The question addressed was at which strain along [0001] under uniaxial stress the band gap of YScAlN3 (P3m1) attains 0.276 eV, within 0.006 eV. It was answered by PBEsol calculations performed with Quantum ESPRESSO 7.5. For this search, computations are limited to the settings -2, -1, 0, +1 and +2 %.

Initially, +2 % was used, and 0.305 eV was obtained.
A value above the target was obtained in the first run, which used a setting at one end of the range. The search is therefore continued on the one remaining side, with 0 %. The result is 0.245 eV.
Drawing a straight line through the last two points yields about +1.0 % for the target. The next run was therefore performed at +1 %, giving 0.276 eV.
The target of 0.276 eV is thus met within the tolerance, and the search is ended after three runs.